Using GPAW with PBEsol, we change the strain along [0001] under uniaxial stress for NbN (NiAs type) until its Fermi velocity lies within 0.02 ×10⁵ m/s of 4.61 ×10⁵ m/s. No setting other than 0, +0.8, +1.6 and +2.4 % can be run.

The first run, at 0 %, gives 4.76 ×10⁵ m/s.

Since the first run, at an extreme setting, came out too high, the search can only move in one direction. +1.6 % is next and yields 4.48 ×10⁵ m/s.

The linear estimate from the last two runs is about +0.86 %, so the next run is at +0.8 %, the closest available setting: 4.62 ×10⁵ m/s.

That meets the target 4.61 ×10⁵ m/s within the tolerance. Search complete after three runs.

Below are the runs described above, in order of execution.

| strain (%) | mean Fermi velocity (×10⁵ m/s) |
|---|---|
| 0 | 4.76 |
| 1.6 | 4.48 |
| 0.8 | 4.62 |